Screening crystals with the zinc-blende structure for a target minimum direct gap

One candidate at a time, the minimum direct gap of 11 crystals with the zinc-blende structure is calculated with G0W0@LDA in ABINIT until one lies within 0.10 eV of 2.70 eV. Structures used here come from an earlier relaxation with PBEsol. For every candidate, the known mean atomic mass is given in the following table.

| candidate | mean atomic mass (u) |
|---|---|
| BP | 21 |
| AlAs | 51 |
| BeSe | 44 |
| BeS | 21 |
| SiGe | 50 |
| ZnTe | 96 |
| MgTe | 76 |
| GaN | 42 |
| BAs | 43 |
| ScN | 29 |
| GaAs | 72 |

In earlier results for crystals with the zinc-blende structure, the minimum direct gap is mostly smaller where the mean atomic mass is higher. This is used to choose the next candidate.

The search opens with BeSe, which gives 5.59 eV.

This is too high, so a crystal with a higher mean atomic mass is next: MgTe, with 76 u. It gives 3.60 eV.

The last two results, joined by a straight line, point to a mean atomic mass near 90 u. Next is ZnTe, whose mean atomic mass of 96 u is closest, and it gives 2.06 eV.

No remaining candidate has a mean atomic mass between 76 u and 96 u, which is where the results so far and the guiding rule put the wanted crystal. The search therefore ends without finding it. The nearest value was 2.06 eV, obtained for ZnTe.